At which biaxial strain in the (010) plane does the strain normal to the plane of Nb2Al3CuRu4 (Amm2) reach 0.8 %, within 0.2 %? This is determined by calculations with LDA in SIESTA 5.4.2. Runs are possible only at the following settings: -1.6, -0.8, +0.8 and +1.6 %.

A first run at +1.6 % gives −1.5 %. Result so far: too low. It is known that a crystal that is stretched in a plane usually gets thinner across it. Accordingly, +0.8 % was run next and gave −0.7 %. A straight line through the last two runs reaches the target at about −0.70 %. The nearest available setting, −0.8 %, gives 0.7 %. At −0.8 %, 0.7 % lies within the tolerance. The search ends after three runs.